**Selecting among crystals of three elements by their longitudinal speeds of sound**

I ask which of 11 crystals of three elements has a longitudinal speed of sound of 3.449 km/s, within 0.200 km/s, and calculate the longitudinal speed of sound one candidate at a time with PET-OMat-S in UPET 0.3.1.

I use the known mean atomic mass of the candidates, given below, to guide the search.

| candidate | structure | mean atomic mass (u) |
|---|---|---|
| Ti2NiSi6 | I4/mmm | 35.9 |
| LaClO | P4/nmm | 63.5 |
| Si3GeO8 | C2 | 23.7 |
| In2NiS4 | spinel | 59.5 |
| Cd4TeS3 | P-43m | 84.2 |
| In2CdSe4 | spinel | 94.0 |
| HgPSe2 | R-3m | 97.4 |
| CoPtSi2 | Pmc2_1 | 77.5 |
| V3MoC2 | P-3m1 | 45.5 |
| VWN2 | Imm2 | 65.7 |
| Co2Cu2Pt | R3m | 88.0 |

Earlier results for crystals of three elements show that those with a higher mean atomic mass mostly have a lower longitudinal speed of sound. I use this trend to guide the choice of the next candidate.

1. I begin with Cd4TeS3 and find a longitudinal speed of sound of 3.717 km/s.
2. The value lies above the target, so I select Co2Cu2Pt, with a higher mean atomic mass of 88.0 u. I find 4.888 km/s.
3. Contrary to the rule of thumb, Co2Cu2Pt lies further from the target, which shows that the mean atomic mass alone does not decide the outcome. Since the value is too high, the next candidate should have a higher mean atomic mass. I take HgPSe2 (97.4 u), which yields 3.233 km/s.
4. Following a straight line through the last two results, the target should lie near a mean atomic mass of 96.2 u. The closest remaining candidate, In2CdSe4 at 94.0 u, gives 3.519 km/s.

The value agrees with 3.449 km/s within the tolerance, so this crystal is the answer to the search.